The aim here is to find the pressure for which Na3SbS3 (R3c) has a minimum direct gap of 3.94 eV, within 0.02 eV, using GLLB-SC calculations in GPAW. The crystal structures had been relaxed with PBEsol before these calculations. Runs are limited to 0, 2, 4 and 6 GPa, and no intermediate settings are available.

We begin at 4 GPa, which gives 4.12 eV.

Because this is above the target and one run cannot show the trend, a second run at 2 GPa is needed. It yields 4.30 eV.

A linear estimate from the last two results places the target near 6.0 GPa. We therefore run at 6 GPa, the closest available setting, and obtain 3.94 eV.

The target value is thus reached within the tolerance, and the search ends at this point.